# Searching crystals that contain cadmium for a wanted mean nearest-neighbour distance

The aim here is to find, among 12 crystals that contain cadmium, one with a mean nearest-neighbour distance of 2.42 Å to within 0.03 Å. Each candidate is calculated in turn using PET-OMAD-S in UPET.

Below we list the mean atomic mass, which is already available for all candidates.

```
candidate      structure  mean atomic mass (u)
Cd2Sn2TeSe3       P4/mmm                103.34
MgCd3Te4              Cm                108.99
Cd2Pb3Te5           C2/m                148.44
CdPbTe2           P4/mmm                143.70
Mg2CdO3             C2/m                 34.84
Zn3CdTe2Se2           Pm                 90.21
Cd3Ag3AsP2           P-6                 88.63
Zn2Cd3S5              Cm                 62.83
ZnCd3O4            Pm-3m                 58.33
ZnBe2Cd4HgSe8         Cm                 85.34
Cd4TeSe2S           Pmm2                 95.91
Al2CdSnSb4            Cm                 96.52
```

The choice is guided by earlier results for crystals that contain cadmium: those whose mean atomic mass is higher mostly have a mean nearest-neighbour distance that is larger.

Our first calculation, for Mg2CdO3, yields 2.13 Å. Too low, so a higher mean atomic mass is called for. The next choice is Zn2Cd3S5, at 62.83 u, and it yields 2.40 Å. This is the crystal we were looking for, so the search stops here.